Which of 12 crystals of space group C2 that contain sulfur had a formation energy of -0.8088 eV/atom, within 0.0800 eV/atom? To find out, we calculated the formation energy of one candidate at a time, using PBE in CP2K 2026.2. For each candidate, the mean nearest-neighbour distance was available from earlier calculations, and we gathered these values into the table below.

```
candidate   mean nearest-neighbour distance (Å)
Lu2Y2SO5                                  2.234
Ge6Te3Se2S                                2.673
Si3SO8                                    1.610
Ti2GaSeS2                                 2.507
Ti3Sn3S2O2                                2.273
Cd6TeSe3S2                                2.633
Ti2RuSeS2                                 2.434
NaCrP2S7                                  2.174
Sn2TeS3                                   2.515
Lu2Y2S5O                                  2.482
Sn3TeSeS                                  2.890
Sc2B2S5O                                  1.811
```

From earlier results we knew that, for crystals of space group C2 that contain sulfur, the formation energy mostly rose with the mean nearest-neighbour distance. So when we needed a higher formation energy, we looked at candidates with a larger mean nearest-neighbour distance.

We started with Cd6TeSe3S2. Its formation energy was -0.6516 eV/atom.

Too high. We moved to a crystal with a smaller mean nearest-neighbour distance and chose Ti2GaSeS2, at 2.507 Å. Its result was -0.8237 eV/atom.

This crystal met the target of -0.8088 eV/atom within the tolerance, so we stopped.